For 11 crystals that contain nitrogen, the question is which one has a band gap of 2.85 eV, give or take 0.10 eV. The band gap of each candidate is calculated in turn with r2SCAN in the unnamed code. All structures were first relaxed with PBE+D3(BJ), and these relaxed structures were used here. The following table lists the known mean atomic mass of each candidate.

| candidate | mean atomic mass (u) |
|---|---|
| AlB3N4 (P-6m2) | 14 |
| B4SbN3 (Pmm2) | 26 |
| ZrTiTe2N (R3m) | 82 |
| B4AsN3 (Pmm2) | 20 |
| ZnSiN2 (P-6m2) | 30 |
| Al3B5N8 (Pm) | 15 |
| CaTe3N (R-3) | 87 |
| CaS3N (R-3) | 30 |
| AlB3N4 (Imm2) | 14 |
| AlBN2 (Imm2) | 16 |
| B4PN3 (Pmm2) | 15 |

Within crystals that contain nitrogen, earlier results point to a smaller band gap for those with a higher mean atomic mass, in most cases. This serves as a guide in the search.

1. Starting with ZrTiTe2N, the calculation gives 0.00 eV.
2. Too low. The search turns to ZnSiN2, whose mean atomic mass of 30 u is lower, and finds 0.00 eV.
3. The result falls short of the target. Moving to a lower mean atomic mass, the next candidate is AlB3N4 (P-6m2) (14 u), which gives 3.52 eV.
4. Drawing a straight line through the last two points, the target lies near a mean atomic mass of 17 u. The closest candidate left is AlBN2, at 16 u, with a result of 2.85 eV.

The search ends here, since this crystal meets the target of 2.85 eV.